Crystals that contain beryllium: selection by band gap

Task: find which of 10 crystals that contain beryllium has a band gap of 3.10 eV, within 0.10 eV. Band gap calculated one candidate at a time with LDA in FLEUR MaX-R8.1. Geometry from a prior relaxation with r2SCAN. Mean atomic mass is available for every candidate:

```
candidate  structure  mean atomic mass (u)
ZnBeSe2       Pmc2_1                    58
BeAg2PbS4      I-42m                    70
BeAg2SnS4        I-4                    59
BeCu3S4        P-43m                    41
BeSe        wurtzite                    44
HfBe2         P6/mmm                    66
Zn3BeTe4       P-43m                    89
ZnBeS2        Pmc2_1                    35
BeO        rock salt                    13
Be2TeSe        P-4m2                    56
```

Among crystals that contain beryllium, those with a higher mean atomic mass have mostly had a smaller band gap in earlier results, so the search uses mean atomic mass as a guide.

BeO first. Result 8.27 eV. Above target. The next candidate, Be2TeSe, has a higher mean atomic mass of 56 u and returns 1.76 eV. From the last two results, linearly, target at mean atomic mass ≈ 47 u. BeSe comes closest with 44 u and gives 3.15 eV. Accepted as the crystal looked for. Total: three runs.